Our task is to find, among 11 crystals that contain nickel, a crystal whose formation energy equals 0.1554 eV/atom within 0.0300 eV/atom. Calculations with SevenNet-l3i5 in SevenNet are carried out for one candidate at a time. Earlier work has established the mean nearest-neighbour distance of all candidates. The values are as follows.

```
candidate	structure	mean nearest-neighbour distance (Å)
MnFeCo3Ni3	P-4m2	2.4726
CoNiRu2	Pmmm	2.5705
HfCo5NiGe6	Cmm2	2.4383
TaNiSi	half-Heusler	2.4386
Ni3Sb	Cu3Au type	2.6335
HfNi2Si	Pmma	2.4416
Hf6Co3NiSi6	Cm	2.4510
Mg2Ni	P6_222	2.6415
NiIrGe	P6_3/mmc	2.4515
Ni2Ge3	P-3m1	2.4933
FeNiIr2	P4/mmm	2.5501
```

Earlier results for crystals that contain nickel show that those with a larger mean nearest-neighbour distance mostly have a higher formation energy as well. This guides the choice of the next candidate.

The search starts at HfCo5NiGe6, whose calculated formation energy is -0.3491 eV/atom. The value lies below the target, which points to a crystal with a larger mean nearest-neighbour distance. For CoNiRu2, with 2.5705 Å, the result is 0.1629 eV/atom. This meets the requirement, and the search is complete after two runs.